**Identifying a crystal with a prescribed density of states near the Fermi level among crystals that contain titanium**

We searched among 15 crystals that contain titanium for one with a density of states near the Fermi level of 1.44 states/eV per atom, within 0.04 states/eV per atom, calculating the density of states near the Fermi level with PBE in FLEUR MaX-R8.1 for one candidate at a time. Structural relaxation had been carried out separately with PBEsol before the properties were computed. Each candidate's mean atomic mass was known beforehand and is given in the table below.

```
candidate              mean atomic mass (u)
Ti3Co2NiSi3 (Amm2)                       45
ZrHfTiN3 (P3m1)                          60
ZrTiSiGe (Pmm2)                          60
ZrTi (P-3m1)                             70
Zr4TiN5 (R-3m)                           48
TiRuSb (half-Heusler)                    90
TiNbSiGe (Pmmm)                          60
Ti2Ag (I4/mmm)                           68
TiNbB (P3m1)                             51
TiNbMo2 (Imm2)                           83
HfTi3N4 (Pm-3m)                          47
TiNbN2 (P4/mmm)                          42
TiNbAl2 (Cmmm)                           49
TiNb (Pmm2)                              70
TiGaCo2 (P4/mmm)                         59
```

Earlier results for crystals that contain titanium link a higher mean atomic mass to a higher density of states near the Fermi level in most cases, and this tendency served as a guide in choosing among them. The search started with TiNbB, whose density of states near the Fermi level comes out as 0.73 states/eV per atom. This is below the target, so we turned to a crystal with a higher mean atomic mass, namely TiRuSb (90 u), which gives 1.45 states/eV per atom. The crystal thus meets the target of 1.44 states/eV per atom within the tolerance and is the one the search was aimed at.